### Screening crystals of four elements by band gap

Among 10 crystals of four elements, the aim is to find one with a band gap of 0.42 eV, within 0.10 eV, by calculating the band gap with PBEsol in VASP for one candidate after another. The table below summarises the formation energy of the candidates, known from earlier calculations.

```
candidate    structure  formation energy (eV/atom)
Ba3ZrAl2O8          Cm                      -3.055
Mg4ZnSnO6         P2/m                      -2.147
Cd2GePbAs4         I-4                       0.015
CsLuC2O6          C2/c                      -2.208
AlGa3Cd2Se8         C2                      -0.632
YAlIn2N4          Cmmm                      -0.644
MgCu2GeTe4         I-4                      -0.219
La2HfPbO6       P4/mmm                      -2.462
Ta3WSi4C8        I-4m2                       0.274
Nb2Co2SiGe       P-4m2                      -0.643
```

The choice is guided by earlier results for crystals of four elements: in these, a higher formation energy mostly comes with a smaller band gap.

The first candidate is Mg4ZnSnO6, and its band gap comes out as 0.92 eV. That is too high, so a crystal with a higher formation energy comes next: YAlIn2N4, whose formation energy is -0.644 eV/atom. It gives 0.47 eV. Since this is within the tolerance of the target value, this crystal is the one that was looked for, found after two runs.